Calculations at the PET-MAD-S 1.6+D3(BJ) level in UPET 0.3.1 were used to locate the strain along [010] under uniaxial stress at which HfO2 (Pca2_1) attains a volume per atom of 11.03 Å³, to within 0.01 Å³. Runs can be carried out only at -1.6, -0.8, 0, +0.8 and +1.6 %, with no intermediate settings.

The search starts at 0 % with a result of 11.06 Å³. So far the value is too high. It is known that stretching a crystal usually gives it more volume, and the search therefore continues with -0.8 %, for which we obtain 11.03 Å³. The run at -0.8 % gives 11.03 Å³ and thus meets the target, which completes the search after two runs.